Crystals that contain aluminium: search by elastic constant C44

The task is to find, among 10 crystals that contain aluminium, one with an elastic constant C44 within 5 GPa of 162 GPa. Each candidate requires a separate PBEsol calculation in Quantum ESPRESSO 7.5.

Known volume per atom of the candidates (earlier calculations):

```
candidate	structure	volume per atom (Å³)
AlOs	CsCl type	13.400
AlGa2AsP2	I-4m2	21.021
Al4Sb3As	P3m1	27.523
LaAl3C3	P6_3/mmc	13.300
LiZrAlPd	F-43m	15.603
Al4Sb3As	P-4m2	27.495
Al4Sb3As	R3m	27.528
LaAl3Ag2	P6/mmm	19.366
Al3InP4	I-42m	21.502
LiAlO2	I4_1/amd	7.823
```

The choice is guided by earlier results for crystals that contain aluminium, in which a larger volume per atom was mostly accompanied by a lower elastic constant C44.

The first candidate is LaAl3Ag2, with an elastic constant C44 of 59 GPa. The value is below the target, which calls for a smaller volume per atom. LiAlO2, at 7.823 Å³, gives 165 GPa. This crystal is the one sought, and the search ends after two runs.